# CaH2CClO3 (C2/m): locating a target band gap as a function of biaxial strain in the (001) plane

A target band gap of 4.187 eV for CaH2CClO3 (C2/m), within 0.002 eV, is approached by varying the biaxial strain in the (001) plane, with each run computed using LAK in VASP. The crystal structures were not relaxed in these calculations but taken from a prior relaxation with r2SCAN. Only the settings -2, -1, 0, +1 and +2 % were accessible to the calculations.

A value of 4.151 eV results from the initial calculation at 0 %.
A value below the target is obtained, so a second point is required to establish the trend. At +1 %, 4.181 eV results.
Proceeding further in the same direction, a calculation at +2 % is performed and gives 4.187 eV.
The target of 4.187 eV is thus met within the tolerance, and no further runs were required.